Si2GeN4 (P2_1/m): finding the biaxial strain in the (001) plane for a given mean nearest-neighbour distance

For Si2GeN4 (P2_1/m), which biaxial strain in the (001) plane gives a mean nearest-neighbour distance of 1.743 Å, within 0.001 Å? Each run is a PBEsol calculation in GPAW 26.7.0. The calculations can be done at -3, -2, -1 and 0 % and at no other setting.

A first calculation at -1 % yields 1.749 Å. Because stretching a crystal usually moves its atoms apart and the current value is too high, the next setting to try is -2 %. This yields 1.744 Å. The target was 1.743 Å. This result is within the tolerance, so the search ends.